**The mean nearest-neighbour distance of crystals of space group F-43m: locating a target value**

The task is to find, among 11 crystals of space group F-43m, a crystal whose mean nearest-neighbour distance is 2.7238 Å. A deviation of 0.0200 Å is allowed. The calculations use AM05 in SIESTA 5.4.2, one crystal after another. We start from the mean atomic mass, which is known for all candidates:

```
candidate	mean atomic mass (u)
Al5AuS8	42
LiAl5S8	28
ReTeS	115
CdHgS2	94
TaNbRuW	140
Cu8SeSO2	54
TaRuWMo	140
AlAgPtRu	108
RbIO4	46
KCaZrTaO6	45
BaMgHfTiO6	48
```

To choose, we look at earlier results for crystals of space group F-43m. There, a larger mean nearest-neighbour distance mostly goes with a higher mean atomic mass.

The search begins with Cu8SeSO2, which gives 1.8909 Å. The result lies below the target. So we turn to TaNbRuW, which has a higher mean atomic mass of 140 u. Its value is 2.7395 Å. So this is the crystal we wanted. The search took two runs.